We searched among 13 crystals of space group Cmc2_1 for one with a minimum direct gap of 0.9 eV, within 0.1 eV, calculating the minimum direct gap of one candidate at a time with PBEsol in VASP. The table below lists the volume per atom of each candidate, taken from earlier calculations.

| candidate | volume per atom (Å³) |
|---|---|
| Mg3Zr2O7 | 11.31 |
| Ba2InSbTe5 | 35.10 |
| LiGe2N3 | 11.07 |
| Ag5AsS4 | 19.62 |
| Ag5BiS4 | 20.13 |
| Si3GeC2 | 13.03 |
| Li2SnO3 | 11.94 |
| Ti2N2O | 16.27 |
| Ag5SbS4 | 19.96 |
| NaSi2N3 | 10.63 |
| K2SiO3 | 16.66 |
| Zn2CdSe3 | 24.23 |
| Ba2InSbSe5 | 29.16 |

Earlier data on crystals of space group Cmc2_1 showed a larger volume per atom mostly paired with a smaller minimum direct gap. The next candidate was chosen with this in mind. The first candidate was K2SiO3, whose minimum direct gap came out as 3.9 eV. Since the last result was too high, a candidate with a larger volume per atom was taken. For Ba2InSbTe5 (35.10 Å³), 0.8 eV was obtained. This crystal met the target within the tolerance, and the search ended after two runs.